### Pressure as a route to a target density in SiC (P3m1)

The aim is to find the pressure at which SiC (P3m1) has a density of 3.318 g/cm³, within 0.010 g/cm³. Each run is a PBE calculation in VASP 6.6.1. Runs can only be done at 0, 5, 10 and 15 GPa.

The search starts at 5 GPa. The result is 3.244 g/cm³. The current result is too low, and pressure raises the density. The search therefore continues with 10 GPa, which gives 3.312 g/cm³. This result is close enough to the target, so no further run is needed.